Product of resistivity and mean free path among crystals that contain gold

We search 17 crystals that contain gold for a product of resistivity and mean free path of 8.11 ×10⁻¹⁶ Ω m², within 0.30 ×10⁻¹⁶ Ω m², calculating one candidate at a time with PBEsol in the unnamed plane-wave code.

Values of the volume per atom for all candidates were available from earlier calculations and are collected below.

```
candidate     structure  volume per atom (Å³)
AgAu               P3m1                 16.83
Au3Pt            I4/mmm                 16.47
InAu2Pd           I-4m2                 17.04
Na2Au            I4/mcm                 24.56
AuPt               R-3m                 15.94
Cu3Au            I4/mmm                 12.82
CoAuSn4          P4/mmm                 21.82
AuSn2          fluorite                 24.82
Cu4AuSn           F-43m                 13.91
InCu4Au           F-43m                 13.81
InAuSn     half-Heusler                 23.96
CdAg2Au           P-3m1                 17.39
Ag2AuSb            P3m1                 19.18
BaAu2            P6/mmm                 27.19
Ag3Au              Pmm2                 16.74
V5Au               Cmmm                 13.54
AlAu2            I4/mcm                 17.59
```

Among crystals that contain gold, a larger volume per atom has mostly gone with a larger product of resistivity and mean free path in earlier results, and the search uses this as a guide.

For the first candidate, InCu4Au, the product of resistivity and mean free path comes out as 9.20 ×10⁻¹⁶ Ω m².

Being above the target, this calls for a smaller volume per atom. Cu3Au, at 12.82 Å³, gives 8.02 ×10⁻¹⁶ Ω m².

This crystal satisfies the tolerance and is the one looked for, and the search concludes after two runs.